Target mean nearest-neighbour distance among crystals that contain cobalt

Among 15 crystals that contain cobalt, one with a mean nearest-neighbour distance of 1.927 Å ± 0.030 Å is to be found. SevenNet-l3i5 calculations in SevenNet 0.13.0 are made for one candidate at a time.

The candidates are listed with their known mean atomic mass.

| candidate | mean atomic mass (u) |
|---|---|
| Co8Si7Ge (R3) | 46.29 |
| Co4SiGe (P2_1/m) | 56.07 |
| Co2Pd (CdI2 type) | 74.76 |
| CoWSi4 (P4/mmm) | 59.19 |
| CoAs2O6 (P-31m) | 33.86 |
| AlGaCoPd (P4mm) | 65.51 |
| CoNiMo2 (Pmmm) | 77.38 |
| HfCoSi (half-Heusler) | 88.50 |
| Al6CoNiCu4 (P2/m) | 44.48 |
| CoRu (R-3m) | 80.00 |
| Co2MoB4 (Immm) | 36.72 |
| Fe4Co2NiPt (Cmmm) | 74.38 |
| CoO (rock salt) | 37.47 |
| Co2CuGe2 (Pmma) | 65.33 |
| CoNiSbAs (P3m1) | 78.58 |

Previous calculations on crystals that contain cobalt mostly show a larger mean nearest-neighbour distance for those with a higher mean atomic mass. The search was guided accordingly. The first candidate is CoNiSbAs, for which 2.462 Å is obtained. Too high a value is found, so the search moves to a lower mean atomic mass. For CoAs2O6, with 33.86 u, 1.896 Å is obtained. Following a straight line through the last two results, a mean atomic mass of about 36.31 u should fit. Co2MoB4, with 36.72 u, is the nearest remaining and gives 1.936 Å. This crystal is therefore the one that was sought, and the search ends after three runs.